Target: a minimum direct gap of 3.3 eV, within 0.2 eV, among 12 crystals that contain iodine. Calculations run one candidate at a time, with r2SCAN+rVV10 in VASP. The crystal structures had been relaxed with PBE before these calculations. The mean atomic mass is already known for every candidate and is listed below.

| candidate | structure | mean atomic mass (u) |
|---|---|---|
| CsPbI3 | cubic perovskite | 144 |
| K3LuI6 | Fm-3m | 105 |
| K3ScI6 | Fm-3m | 92 |
| CsRbLi4I6 | C2/m | 84 |
| SrIF | P4/nmm | 78 |
| NaLuBiI | P4/mmm | 133 |
| NaLaBiI | P4/mmm | 124 |
| NaCaLaI6 | P312 | 107 |
| KNa2SbI6 | P4/m | 97 |
| Cs2InAuI6 | Pmn2_1 | 134 |
| LiPbIO | C2/m | 89 |
| CsMgI3 | P6_3/mmc | 108 |

Among crystals that contain iodine, a higher mean atomic mass has mostly gone with a smaller minimum direct gap in earlier results, so that guides which candidate to try. Starting with K3LuI6: 3.7 eV. The value lies above the target. A higher mean atomic mass is called for, and NaCaLaI6, at 107 u, gives 3.3 eV. That matches the target of 3.3 eV within the tolerance. Search done after two runs.